To find the biaxial strain in the (11-20) plane that gives GaInO3 (R3c) a band gap of 2.9 eV within 0.1 eV, I ran GLLB-SC calculations in GPAW. The crystal structures had been relaxed with PBE before these calculations. We can only run the calculations at -3, -1.5, 0, +1.5 and +3 %.

Starting at 0 % gives 3.3 eV. Too high. One point does not tell which way to move, so the next run is at −1.5 % and gives 3.4 eV.

Since that step went the wrong way, the next setting is +1.5 %, on the other side, giving 3.1 eV. A linear estimate through the last two runs gives about +3.5 %. +3 % is the nearest setting there, with 2.9 eV. +3 % gives 2.9 eV, which meets the target. The search took four runs.

For reference, the full list of runs, oldest first:

```
strain (%),band gap (eV)
0,3.3
-1.5,3.4
1.5,3.1
3,2.9
```